This search goes through 10 crystals that contain zirconium to find one with a volume per atom of 23.944 Å³ within 0.200 Å³. Candidates are calculated one by one using r2SCAN in VASP 6.6.1.

Before starting, here is the mean atomic mass of every candidate, taken as known.

<table>
<tr><th>candidate</th><th>mean atomic mass (u)</th></tr>
<tr><td>Zr5Bi4 (P6_3/mcm)</td><td>144</td></tr>
<tr><td>Zr2TaMoC4 (C2/m)</td><td>63</td></tr>
<tr><td>Ba3ZrNb2O9 (P4/mmm)</td><td>56</td></tr>
<tr><td>ZrNb3C4 (R-3m)</td><td>52</td></tr>
<tr><td>ZrWSi2 (Pmmm)</td><td>83</td></tr>
<tr><td>ZrTaN (P31m)</td><td>95</td></tr>
<tr><td>ZrTi3Si2Ge2 (Pm)</td><td>55</td></tr>
<tr><td>ZrAlCu (Imma)</td><td>61</td></tr>
<tr><td>Mg2ZrSnO6 (Fm-3m)</td><td>35</td></tr>
<tr><td>ZrOs (CsCl type)</td><td>141</td></tr>
</table>

The choice is guided by what earlier results show for crystals that contain zirconium: where the mean atomic mass is higher, the volume per atom is mostly larger as well. The search begins with Ba3ZrNb2O9. Its volume per atom is 14.141 Å³. To bring the result up, we choose Zr5Bi4, whose mean atomic mass of 144 u is higher. Its result is 23.928 Å³. With this result, the crystal we were after has been found.